The task for InN (rock salt) is to find the biaxial strain in the (001) plane that brings its density to 8.046 g/cm³, within 0.010 g/cm³, using MACE-MPA-0 calculations in MACE 0.3.16. Available settings for the runs: 0, +0.8, +1.6 and +2.4 %, and no others.

A first run is made at +0.8 % and gives 8.195 g/cm³. With the value too high and the fact that stretching a crystal usually lowers its density, +2.4 % is the next setting to run. It yields 8.040 g/cm³. That is within tolerance, so the search stops here. By interpolation, the setting for exactly 8.046 g/cm³ is about +2.338 %.